## Searching over the biaxial strain in the (11-20) plane to reach a target mean nearest-neighbour distance for ZnO (wurtzite)

Our goal was a mean nearest-neighbour distance of 1.9674 Å, within 0.0020 Å, for ZnO (wurtzite). The question was which biaxial strain in the (11-20) plane gave this, and we found out by calculation with PET-OMAD-S in UPET. We restricted ourselves to -3, -1.5, 0, +1.5 and +3 %, because no calculations could be carried out at any other setting.

As a starting point we chose 0 %. The result was 1.9706 Å. We were too high at this stage. Since stretching a crystal usually moves its atoms apart, we moved to −3 %, on the side that should correct this. That run gave 1.9566 Å.

Since the target fell between the values at −3 % and 0 %, the next run was at −1.5 %, in between. The result was 1.9630 Å. The search ended without a setting that worked. The target of 1.9674 Å lay between the results for −1.5 % and 0 %, which were neighbours among the available settings, but neither result was within the tolerance. The closer one was 0 %, with 1.9706 Å. A straight line between the two results reached the target at about −0.6 %.